At what biaxial strain in the (010) plane does the strain normal to the plane of NbW2Mo3 (Cmm2) come to 2.7 %, within a tolerance of 0.3 %? This is settled by calculations at the r2SCAN level in VASP 6.6.1. Calculations are, however, available only at -3, -1.5, +1.5 and +3 %, so the answer must be drawn from these settings alone.

The first run, at +3 %, gives -2.7 %. It is known that a crystal that is stretched in a plane usually gets thinner across it. As the result obtained so far is too low, the search moves accordingly to -1.5 %, where the value is 1.3 %. Drawing a straight line through the two most recent results, one expects the target at roughly -3.1 %. At -3 %, the nearest available setting, the value is 2.6 %. This falls within the tolerance, and the search concludes after three runs.